This section looks for the strain along [001] under uniaxial stress at which MgZn3Cd3O7 (Cm) has a transverse strain of -0.253 %. A deviation of 0.050 % is allowed. The calculations use PBE in VASP. Runs are possible only at the following settings: -1.6, -0.8, +0.8 and +1.6 %.

The first run, at -0.8 %, gives 0.252 %. So far the result is too high. Since a crystal that is stretched in one direction usually shrinks across it, the next setting should be +0.8 %. The run with +0.8 % gives -0.252 %. This value is close enough to -0.253 %. No further runs are needed.